Which biaxial strain in the (001) plane brings the strain normal to the plane of Si2Ge3Sn (Imm2) to its target value

Our aim was to locate the biaxial strain in the (001) plane at which Si2Ge3Sn (Imm2) has a strain normal to the plane of 1.229 %, allowing a deviation of 0.200 %, and we did this through a series of PBE calculations in CP2K. The set of settings we were able to run comprises -2.4, -1.2, +1.2 and +2.4 % and nothing else.

We began at -2.4 % and obtained 1.730 %.

Since a crystal that is stretched in a plane usually gets thinner across it, and the value found so far was too high, the search shifted to +1.2 %, where the result was -0.870 %.

A linear estimate from the latest two points places the target at roughly -1.7 %, and the run at the nearest setting, -1.2 %, returned 0.869 %.

The settings -2.4 % and -1.2 % are neighbours, and the target of 1.229 % lies between their results, yet both miss it by more than the tolerance allows. The closest result came from -1.2 %, at 0.869 %, and a linear interpolation suggests the target would be reached at about -1.7 %.